At which biaxial strain in the (10-10) plane does the density of TaMoN2 (P-3m1) come to 12.62 g/cm³, within 0.02 g/cm³? We run PET-OMAD-S calculations in UPET 0.3.1 to find out. At present the workflow accepts just the settings -1.6, -0.8, 0, +0.8 and +1.6 %.

At +1.6 %, the first calculation yields 12.14 g/cm³. The result so far is too low. Since stretching a crystal usually lowers its density, the search moves to 0 %, which gives 12.39 g/cm³.

The last two runs define a straight line that meets the target at roughly -1.47 %. We take -1.6 %, the nearest available setting, and obtain 12.63 g/cm³. This lies within the tolerance, and the search closes after three runs.